Search for the share of O replaced by N that gives LiVMnO4 (Cmcm) a target lattice parameter b

At which share of O replaced by N does LiVMnO4 (Cmcm) have a lattice parameter b of 8.5401 Å? A deviation of up to 0.0090 Å is accepted. The search uses r2SCAN calculations run in the unnamed plane-wave code. The set of accessible settings is limited to 0, 4.17, 6.25 and 12.5 %.

At 4.17 %, the first run gives 8.5626 Å. The result lies above the target. The direction of change is not yet known. A second run follows at 0 %. It gives 8.6221 Å. A straight line through the last two runs reaches the target at about 5.7 %. The nearest available setting is 6.25 %. It gives 8.5349 Å. The target of 8.5401 Å is met within the tolerance. The search stops here.